At which shear strain between [001] and [110] does the band gap of C (diamond) reach 3.950 eV, within 0.007 eV? Calculations with PBEsol in VASP 6.6.1 answer this. Runs can only be done at 0, +1.12, +2.25 and +3.38 %. Nothing in between is available.

We start at 0 % and obtain 4.022 eV.

With the first run at an extreme setting giving too high a value, there was only one way to go, and +1.12 % was run next, giving 3.994 eV.

A straight line through the last two runs reaches the target at about +2.9 %. The nearest available setting is +3.38 %, which gives 3.890 eV.

A straight line through the two latest runs crosses the target at about +2.1 %. The run at +2.25 %, nearest to this, gives 3.950 eV.

This meets the tolerance, which ends the search after four runs.

Each run described in this section is given in the table, ordered by when it was made.

```
strain (%)	band gap (eV)
0	4.022
1.12	3.994
3.38	3.890
2.25	3.950
```